The pressure required for the basal-plane product of resistivity and mean free path of CaSi2 (R-3m) to reach 38.4 ×10⁻¹⁶ Ω m², within a tolerance of 0.1 ×10⁻¹⁶ Ω m², is located by a series of PBEsol runs in the unnamed plane-wave code. Runs could be performed at 0, 1, 2 and 4 GPa only.

At 0 GPa, a value of 39.1 ×10⁻¹⁶ Ω m² is obtained.

The value from the first run at an extreme setting was found to be too high, which left settings on one side only. 1 GPa was taken next and gave 38.6 ×10⁻¹⁶ Ω m².

The direction is confirmed but the distance is too short, so the next run is placed at 2 GPa. It results in 38.4 ×10⁻¹⁶ Ω m².

This result is within the tolerance, so the search was concluded.